Using PBE in VASP, we look for the pressure that brings the density of YScSb4 (Amm2) to 6.75 g/cm³, within 0.01 g/cm³. Keep in mind that the settings are fixed in advance. Only 0, 0.5, 1 and 1.5 GPa can be used.

As a starting point, we take 0 GPa. The result is 6.59 g/cm³.

To correct a value that is too low, we use the fact that pressure raises the density. This leads to 0.5 GPa, and the run gives 6.65 g/cm³.

Following a straight line through the last two points, the target should lie near 1.33 GPa. So the next run is at 1.5 GPa, the closest setting, and gives 6.75 g/cm³.

With this result close enough to 6.75 g/cm³, the search ends after three runs.